The target is a minimum direct gap of 2.8 eV within 0.2 eV. Candidates are 14 crystals that contain aluminium, calculated successively with PBE0@PBE in GPAW. All crystal structures had been relaxed with PBE prior to these calculations. The table gives the known mean atomic mass of every candidate.

```
candidate   structure  mean atomic mass (u)
Ga3AlN4            Pm                    37
LiAlAs2O7          C2                    27
Al2GaInN4       P-4m2                    37
ZrAlAg2BO6        R3m                    40
NaAlO2           R-3m                    20
Al2SeS         Pmn2_1                    41
AlGa2P3          Imm2                    43
Al4SbAs2P        Pmm2                    51
CaHfAl2O6         R32                    37
AlGaSe3          C2/m                    67
AlGaO3            R-3                    29
Al2O3             R3m                    20
LaAl2BiO6         R32                    50
Al5GaAs6         P31m                    55
```

Among crystals that contain aluminium, a higher mean atomic mass has mostly gone with a smaller minimum direct gap in earlier results, and this guides the search. The calculation begins with AlGaO3 and yields 6.3 eV. Too high. A higher mean atomic mass is needed, so Al5GaAs6 (mean atomic mass 55 u) is calculated, giving 2.8 eV. With this result, the crystal matching 2.8 eV is found.